The task is to find the thickness of a film with (0001) faces at which MgSnO3 (R-3) has a mean nearest-neighbour distance of 2.011 Å, within 0.003 Å, using PBEsol in VASP. Calculations are available only at the following settings: 4.7, 9.4, 14.1 and 18.8 Å.

A first run is made at 4.7 Å. It gives 1.938 Å.

Because the first setting lay at the limit of the range and the value came out too low, only one side is left to search. The run at 14.1 Å gives 2.011 Å. With 2.011 Å at 14.1 Å, the target of 2.011 Å is met after two runs.